# Selection from films that contain chlorine by electron affinity

Among 11 films that contain chlorine, the aim is an electron affinity of 4.27 eV (tolerance 0.10 eV). Candidates are calculated one by one using r2SCAN in the unnamed plane-wave code.

Previous calculations provide the following values of band gap for the candidates:

| candidate | crystal structure | film | band gap (eV) |
|---|---|---|---|
| AgCl(110) | rock salt | 9.6 Å | 1.5 |
| SrBiClO2(100) | Cmcm | 11.4 Å | 2.1 |
| Na3Ag2Cl5(010) | Immm | 8.3 Å | 2.8 |
| Li2ClF(11-20) | P3m1 | 14.2 Å | 6.2 |
| SrCl2(100) | Pnnm | 13.2 Å | 5.7 |
| Cs2TeCl6(111) | Fm-3m | 6.0 Å | 3.0 |
| K2Na3Cl5(100) | I4/mmm | 6.3 Å | 4.8 |
| Cs2SnCl6(111) | Fm-3m | 18.6 Å | 3.3 |
| ThCl4(110) | I4_1/amd | 14.9 Å | 4.1 |
| CuCl(110) | zinc blende | 5.6 Å | 1.8 |
| Sr3Ca2PbCl12(11-20) | – | 8 Å, Ca at the surface | 4.5 |

Prior data on films that contain chlorine link a larger band gap with a smaller electron affinity in most cases. This relation directs the search.

For K2Na3Cl5(100), the first candidate, the electron affinity comes out as 1.31 eV. This is too low, so a crystal with a smaller band gap follows: AgCl(110), with 1.5 eV. It gives 4.33 eV. No further candidates need to be examined, since this crystal meets the tolerance.